The question is at which biaxial strain in the (010) plane the maximum zone-centre phonon frequency without LO shift of Cu3Sn (Pmmn) reaches 205.3 cm⁻¹, within 1.0 cm⁻¹. Calculations with MACE-MPA-0 in MACE answer it. We can run calculations at the following settings only: -3.6, -2.4, -1.2 and 0 %.

We begin with a run at 0 %. This gives 194.6 cm⁻¹. The first run was made at a setting at one end of the range, and its value was too low, so only settings on one side remain. The next run therefore uses −2.4 %, which gives 215.7 cm⁻¹. The last two runs define a straight line. That line meets the target at about −1.2 %. The next run is at the nearest available setting, −1.2 %, and gives 205.8 cm⁻¹. The result falls inside the tolerance. The search is complete.